**Screening crystals of space group R-3m by mean nearest-neighbour distance**

The task is to find, among 11 crystals of space group R-3m, the one with a mean nearest-neighbour distance of 2.385 Å within 0.010 Å. Calculations with LDA in the unnamed code treat the candidates one by one. For every candidate, the mean atomic mass is already known and appears in the table.

```
candidate   mean atomic mass (u)
Zr2HfWF12                     48
CoAg                          83
AlAu                         112
LaY4P5                        65
Mg6As3P                       40
Zr2HfWI12                    129
NiPdPt2Si2                   102
Cd6As3P                       93
Zr2HfWBr12                    94
Zr2HfWCl12                    61
Au2BrCl                      127
```

For crystals of space group R-3m, earlier results link a higher mean atomic mass to a larger mean nearest-neighbour distance in most cases. The choice of the next candidate follows this trend. Au2BrCl comes first and gives 2.717 Å. The result exceeds the target. The search moves to a lower mean atomic mass and takes CoAg (83 u), which gives 2.641 Å. Since the value lies above the target, the search picks Zr2HfWF12, whose mean atomic mass of 48 u is lower. It gives 2.017 Å. A straight line through the last two results puts the target at a mean atomic mass of about 69 u. Among the remaining candidates, LaY4P5 comes nearest (65 u) and gives 2.806 Å. By a linear estimate, the target corresponds to a mean atomic mass of about 56 u. Of the candidates left, Zr2HfWCl12 with 61 u comes closest and returns 2.385 Å. This crystal meets the target of 2.385 Å, so no further candidate follows.